This part searches for a value of the thickness of a film with (11-20) faces that brings the mean nearest-neighbour distance of CuRhO2 (R-3m) to 1.871 Å. Results within 0.001 Å count as a match. The method is PBEsol, and the program is GPAW. Results can be computed for 4.6, 6.1, 7.7 and 9.2 Å, but not for any other setting.

A first run is made at 7.7 Å. It gives 1.873 Å. The first result is too high. It is not yet clear which way to go. To find out, a run at 4.6 Å follows. It gives 1.855 Å. The target is bracketed by the runs at 4.6 Å and 7.7 Å. A run in between, at 6.1 Å, gives 1.871 Å. The result matches 1.871 Å within the tolerance. So the search stops after three runs.